Sought: the pressure that gives SrSnPb2 (P4/mmm) a density of 8.357 g/cm³, within 0.020 g/cm³. All runs were made with PBE in Quantum ESPRESSO. No settings other than 0, 0.5, 1 and 1.5 GPa were considered in the calculations.

First, a run at 0 GPa is performed, giving 8.256 g/cm³.

The next run used 1 GPa, which gave 8.475 g/cm³. This setting was chosen on the side indicated by physics, since pressure raises the density and the preceding value was too low.

The last two runs, joined by a straight line, place the target at about 0.46 GPa. At 0.5 GPa, the nearest setting available, 8.368 g/cm³ is obtained.

The deviation from the target is within the tolerance. The search was therefore closed.

All runs described above are listed in the table below, in the order in which they were carried out.

| pressure (GPa) | density (g/cm³) |
|---|---|
| 0 | 8.256 |
| 1 | 8.475 |
| 0.5 | 8.368 |